The aim is to determine the share of Pt replaced by Ni at which the net spin moment per atom of Pt (fcc) reaches 0.56 μB to within 0.02 μB. The question is addressed through calculations with PBEsol in VASP 6.6.1. Runs were possible at 25, 50, 75 and 100 % only, and the discussion below is confined to these settings.

The first calculation, at 25 %, gives 0.25 μB. An extreme setting was chosen for the first run, and the result falls short of the target. Consequently the search is confined to one side of the range. The next run, at 50 %, returns 0.51 μB. Although the change went the right way, it fell short of the target, so the setting is advanced to 100 %. The result there is 0.63 μB. From the last two runs, a linear estimate gives about 71 %. Of the available settings, 75 % lies closest, and it yields 0.59 μB. The results for the adjacent settings 50 % and 75 % bracket the target of 0.56 μB, and no setting lies between them. Since neither result is within the tolerance, the search concludes without success. The best available setting is 75 %, which gives 0.59 μB, while linear interpolation places the target at about 66 %.